We searched 15 crystals that contain aluminium for one with a minimum direct gap of 4.34 eV (within 0.20 eV). Candidates were calculated one after another with LDA in CP2K 2026.2. Structure relaxation had been done in advance, with r2SCAN. Each candidate's mean atomic mass was available before the search:

```
candidate,structure,mean atomic mass (u)
Na3AlP2,Ibam,26.32
Sc3Zn2AlO8,R-3m,30.04
AlInCd2O5,P6_3/mmc,49.62
InAlN2,Pna2_1,42.45
LaYAl2O6,R32,37.78
Ga3AlN4,Cm,36.52
Sc5Al3N8,P3m1,26.11
Y3ScAl2N6,Pmmm,37.47
Al4Sb3P,R3m,63.02
Al6Sb5P,Pmm2,66.81
GaAlN2,Pca2_1,31.18
MgZnAl4O8,F-43m,23.26
GaAlN2,R3m,31.18
ScZnAlO4,Imma,28.76
AlGa3SbAs3,Cm,72.83
```

The choice followed earlier results for crystals that contain aluminium, in which a higher mean atomic mass was mostly accompanied by a smaller minimum direct gap.

First calculated was AlGa3SbAs3, with a minimum direct gap of 0.21 eV. Since the result was too low, we chose ScZnAlO4, with a lower mean atomic mass (28.76 u). Its result was 3.31 eV. This was too low, so a crystal with a lower mean atomic mass came next: Sc5Al3N8, whose mean atomic mass is 26.11 u. It gave 1.80 eV. This went the wrong way for Sc5Al3N8, contrary to the rule of thumb. Clearly the mean atomic mass did not account for everything, and the search continued. Since the result was too low, we chose MgZnAl4O8, with a lower mean atomic mass (23.26 u). Its result was 4.45 eV. This crystal met 4.34 eV, which ended the search after four runs.